Which of the crystals of space group R-3m has the wanted density

The task is to find a crystal with a density of 7.09 g/cm³, within 0.20 g/cm³, among 12 crystals of space group R-3m. Each candidate is calculated separately with r2SCAN+D3(BJ) in VASP 6.6.1.

We know the mean atomic mass of all candidates beforehand. It is given in the table.

| candidate | mean atomic mass (u) |
|---|---|
| SnSe2 | 92 |
| Ag | 108 |
| ZrSe2 | 83 |
| Bi2S3 | 103 |
| CdSnAs2 | 95 |
| ZrTe2 | 115 |
| InBi3Se6 | 122 |
| LaCl | 87 |
| Sc2Te2S | 75 |
| PtSe | 137 |
| BSe | 45 |
| MgGeN2 | 31 |

Earlier results for crystals of space group R-3m show that those with a higher mean atomic mass mostly have a higher density. This trend guides the choice of the next candidate.

For ZrTe2, the first candidate, the calculation yields 6.14 g/cm³.

Too low a result points to a crystal with a higher mean atomic mass. The choice is InBi3Se6, with 122 u. It yields 7.18 g/cm³.

The tolerance is satisfied. The search ends with this crystal.